At what pressure does the maximum zone-centre phonon frequency without LO shift of Si3C (P-4m2) come to 681.66 cm⁻¹, within 4.00 cm⁻¹? This is answered by calculations with PET-OMAD-S, carried out in UPET 0.3.1. Calculations exist at 0, 3, 6 and 9 GPa. Settings in between were not run.

The first setting tried is 0 GPa, and the result is 649.64 cm⁻¹.

The search started at one end of the available settings. That first value is too low, so the remaining candidates all lie on one side, and 3 GPa comes next. Its result is 683.04 cm⁻¹. Since this falls within the tolerance, the search is complete.